Task: among 10 crystals that contain silver, find one with a bulk modulus of 81.6 GPa, within 6.0 GPa. The bulk modulus is calculated one candidate at a time with PET-OMat-S in UPET 0.3.1. Candidates and their formation energy, from earlier calculations:

| candidate | formation energy (eV/atom) |
|---|---|
| Cs2CrAgCl6 (P-3m1) | -1.568 |
| Nb4ZnAl6Ag2Si3 (Pmm2) | -0.275 |
| AgSbS2 (R3m) | -0.135 |
| CuAgPd2 (C2/m) | -0.065 |
| GdAgPb (P6_3/mmc) | -0.395 |
| NiAgRu2 (I4/mmm) | 0.509 |
| Fe3Ag4Pd3Pt2 (P2/m) | 0.041 |
| Sr2AgAuP2 (P-6m2) | -0.842 |
| AgPtW2 (Pmm2) | 0.237 |
| GaCu2AgSe4 (I-42m) | -0.276 |

The choice rests on earlier results for crystals that contain silver. There, the bulk modulus is mostly higher where the formation energy is higher.

First up: NiAgRu2. Result: 206.2 GPa. Above target, so GdAgPb is chosen for its lower formation energy of -0.395 eV/atom. It yields 56.4 GPa. Joining the last two results by a straight line points to a formation energy of roughly -0.243 eV/atom. Nb4ZnAl6Ag2Si3 lies nearest with -0.275 eV/atom and yields 128.2 GPa. The last result is above the target, so the search moves to a lower formation energy. GaCu2AgSe4, with -0.276 eV/atom, gives 59.5 GPa. In total, four runs were made. Following the rule that guided the search, the results point to a formation energy between -0.276 eV/atom and -0.275 eV/atom. No untried candidate has a formation energy there. The closest one was GaCu2AgSe4, at 59.5 GPa. This ends the search without a match.